Matching a target band gap within crystals of space group R-3m that contain oxygen

Which of 10 crystals of space group R-3m that contain oxygen has a band gap of 1.2 eV, within 0.1 eV? Runs with WC in Elk test one candidate at a time. Before these calculations, the structures had been relaxed with PBEsol.

For every candidate, the mean atomic mass is known in advance. It is listed below.

| candidate | mean atomic mass (u) |
|---|---|
| NaCoO2 | 28.5 |
| Nb2NO | 54.0 |
| Hf2CO | 96.2 |
| Na2Li2TeO | 33.9 |
| Hf2NO | 96.7 |
| Hf2SiO | 100.3 |
| Na2Li2SeO | 25.8 |
| Na2Li2SO | 18.0 |
| Nb4CNO2 | 53.7 |
| LiRhO2 | 35.5 |

Earlier data on crystals of space group R-3m that contain oxygen: mean atomic mass and band gap mostly move in opposite directions. So a higher mean atomic mass points to a smaller band gap. This guides the selection.

1. The search starts with Na2Li2SO. Result: 1.8 eV.
2. Too high. So the next candidate has a higher mean atomic mass. This is Nb4CNO2, at 53.7 u. Result: 0.0 eV.
3. A straight line through the last two results puts the target at a mean atomic mass of about 29.9 u. Of the candidates left, NaCoO2 comes nearest with 28.5 u, and it gives 0.9 eV.
4. A linear estimate places the target near a mean atomic mass of 20.1 u. The next candidate is Na2Li2SeO (25.8 u), the closest of those remaining, with a result of 1.2 eV.

This crystal meets the target. The search is complete.